The aim of this search is to find the strain along [100] under uniaxial stress at which the mean nearest-neighbour distance of TaNbP4 (Cm) reaches 2.446 Å, within 0.001 Å. The question is answered with PBEsol calculations in VASP. Runs can be carried out only at 0, +1.2, +2.4 and +3.6 %, so the answer has to be found among these settings.

The search begins at +3.6 %, where the result is 2.464 Å. Stretching a crystal usually moves its atoms apart, as is known from physics. With the current value too high, this fixes the side on which the next setting lies, and +2.4 % was therefore run. Its result was 2.462 Å.

The change was in the right direction, though too small, and the setting is therefore taken further, to 0 %. The result is 2.446 Å. This result lies close enough to the target, so no further runs are needed.

The table below lists all of the runs described above, in the order in which they were carried out.

| strain (%) | mean nearest-neighbour distance (Å) |
|---|---|
| 3.6 | 2.464 |
| 2.4 | 2.462 |
| 0 | 2.446 |